Picking out a crystal of wanted minimum direct gap from crystals that contain magnesium

Which of 12 crystals that contain magnesium has a minimum direct gap of 2.467 eV, within 0.060 eV? We calculate the minimum direct gap one candidate at a time with r2SCAN in VASP. Before these calculations, the crystal structures were relaxed with PBEsol. The table below lists the mean atomic mass of each candidate, which is already known.

```json
[
  {"candidate": "Mg2Si (antifluorite)", "mean atomic mass (u)": 25.56},
  {"candidate": "Mg2AsI (P3m1)", "mean atomic mass (u)": 62.61},
  {"candidate": "Mg3TeSeS (Imm2)", "mean atomic mass (u)": 51.92},
  {"candidate": "Mg2ZnCdTe4 (P3m1)", "mean atomic mass (u)": 92.10},
  {"candidate": "MgHg3Te4 (Cm)", "mean atomic mass (u)": 142.06},
  {"candidate": "MgGaInO4 (R3m)", "mean atomic mass (u)": 38.98},
  {"candidate": "MgZn2O3 (I-4m2)", "mean atomic mass (u)": 33.84},
  {"candidate": "MgZn4O5 (I-4m2)", "mean atomic mass (u)": 36.58},
  {"candidate": "MgO (zinc blende)", "mean atomic mass (u)": 20.15},
  {"candidate": "MgIn2GeN4 (I-4)", "mean atomic mass (u)": 47.83},
  {"candidate": "Mg7PbTe2Se6 (Amm2)", "mean atomic mass (u)": 69.15},
  {"candidate": "MgPb2Se2S (Immm)", "mean atomic mass (u)": 104.78}
]
```

For crystals that contain magnesium, earlier results mostly pair a higher mean atomic mass with a smaller minimum direct gap. Candidates are picked with this in mind. For MgIn2GeN4, the first candidate, the result is 1.298 eV. Since the result falls short, the next pick has a lower mean atomic mass: MgO at 20.15 u, yielding 4.277 eV. A straight line through the last two results puts the target at a mean atomic mass of about 36.97 u. Of the candidates left, MgZn4O5 comes nearest with 36.58 u, and it gives 1.548 eV. A linear estimate based on the last two results gives a mean atomic mass of about 31.05 u. Of the remaining crystals, MgZn2O3 is closest at 33.84 u, and its result is 1.958 eV. Too low. Moving to a lower mean atomic mass, we try Mg2Si (25.56 u) and get 2.492 eV. Here the search ends, since this is the crystal that was looked for.